The question is which of 16 crystals that contain silicon has a band gap of 3.4 eV, within 0.2 eV. The band gap is calculated with PBE0 in the unnamed code, one candidate at a time. The structures used here were relaxed beforehand with r2SCAN. For every candidate, the mean atomic mass is known in advance:

```
candidate,structure,mean atomic mass (u)
Si3GeO8,P3,24
CaCdSi2O6,C2/c,30
La2Ag2Si3O10,I4/mmm,43
CaZnSi2O6,C2/c,26
CaMgSi2O6,C2/c,22
Zn2SiGeSb4,I-4,90
Li2La2Si3O10,I4/mmm,32
Zn2SiGeAs4,I-4,66
Zn2SiO4,Pbam,32
Si4Ge,C2/m,37
K2La2Si3O10,I4/mmm,35
Zn2SiGeP4,I-4,44
Zr3SiO8,Pmmm,36
Si3GeO8,P321,24
Na2La2Si3O10,I4/mmm,33
HfTiSi2S8,I-4m2,45
```

Earlier results for crystals that contain silicon show that those with a higher mean atomic mass mostly have a smaller band gap. I used this to choose the candidates. K2La2Si3O10 comes first. The calculation gives 5.1 eV. That is too high, so the next candidate has a higher mean atomic mass: HfTiSi2S8, at 45 u. It gives 2.5 eV. The linear estimate from the last two results is a mean atomic mass of about 42 u. The closest remaining candidate is La2Ag2Si3O10, at 43 u, giving 3.3 eV. So this crystal is the one that was wanted, and no further candidates need to be checked.